Finding the share of Mo replaced by Mn that gives MoC (WC type) a target lattice parameter a

Using SevenNet-l3i5 in SevenNet 0.13.0, we looked for the share of Mo replaced by Mn at which the lattice parameter a of MoC (WC type) equals 2.9156 Å to within 0.0020 Å. Runs are only possible at the following settings: 0, 5.56, 12.5 and 25 %.

At 0 %, the first calculation yields 2.9247 Å. Since the extreme setting we began with gave a value that was too high, the search could only proceed in one direction. Running 12.5 % next gave 2.9047 Å. From a straight line through the previous two points, the target should lie at roughly 5.7 %. Running at the nearest setting, 5.56 %, gives 2.9162 Å. The result is within the tolerance, which completes the search after three runs.